A search among films that contain chlorine for a chosen electron affinity

Goal: an electron affinity of 2.177 eV, to within 0.100 eV. The candidates are 9 films that contain chlorine. LDA calculations in GPAW 26.7.0 are run for one at a time. The structures were relaxed beforehand with PBE, a different method.

From earlier calculations, we already have the band gap for each candidate:

```
candidate,crystal structure,film,band gap (eV)
KNaCl2(11-20),R-3m,6.4 Å,3.943
RbLaCl4(11-20),R-3m,10.2 Å,3.845
BaCl2(111),fluorite,8.5 Å,5.011
Rb5H4Cl(001),I4/mmm,12.4 Å,2.542
Rb2TiCl6(111),Fm-3m,11.8 Å,2.134
InAuAsCl(100),Pmn2_1,8.1 Å,0.539
CuCl(11-20),wurtzite,7.7 Å,1.371
BaClF(100),P4/nmm,11.1 Å,4.913
Cd2AsCl(11-20),P3m1,9.0 Å,0.647
```

For films that contain chlorine, earlier results help. When the band gap is larger, the electron affinity is mostly smaller. The choice follows this trend.

First up: CuCl(11-20), with an electron affinity of 4.047 eV. That is too high. So a crystal with a larger band gap comes next: RbLaCl4(11-20), whose band gap is 3.845 eV. It gives 3.204 eV. Too high. We move to a larger band gap and pick BaCl2(111) (5.011 eV). The result is 2.230 eV. The result matches 2.177 eV within the tolerance. The search among the crystals stops here.